The question is at which pressure the volume per atom of V4CN3 (P3m1) reaches 10.92 Å³, within 0.02 Å³. Calculations with PBE in VASP are used to answer it. No settings other than 0, 1.5, 3 and 4.5 GPa could be computed in this series.

The first run, at 0 GPa, gave 10.95 Å³. Since the value so far is too high and pressure lowers the volume per atom, the search continued with 3 GPa. This run gave 10.79 Å³. The target is enclosed by the runs at 0 GPa and 3 GPa. A run at 1.5 GPa, which lies between them, gave 10.87 Å³. No available setting gives a result within the tolerance. The two settings on either side of the target of 10.92 Å³ are 0 GPa and 1.5 GPa, and the closer of them is 0 GPa, which gave 10.95 Å³. Linear interpolation between their results indicates a setting of about 0.6 GPa.